## Finding the share of Te replaced by Se that gives WTe2 (single layer) the wanted lattice parameter a

This part concerns WTe2 (single layer). Using Stillinger-Weber calculations in LAMMPS, I search for the share of Te replaced by Se at which its lattice parameter a is 3.327 Å, give or take 0.010 Å. I can only run calculations at the following settings: 0, 16.7, 66.7, 83.3 and 100 %.

I started at 66.7 %, which gives 3.374 Å. This is too high. One run does not tell me which direction to go, so I made a second run at 100 %, which gives 3.288 Å. The linear estimate from the last two runs is about 85 %. At 83.3 %, the nearest setting I can use, the result is 3.331 Å. That is close enough to the target of 3.327 Å, and the search ends here.

Below is the full list of my runs up to this point, given in the order I ran them.

```json
[
  {"share replaced (%)": 66.7, "a (Å)": 3.374},
  {"share replaced (%)": 100, "a (Å)": 3.288},
  {"share replaced (%)": 83.3, "a (Å)": 3.331}
]
```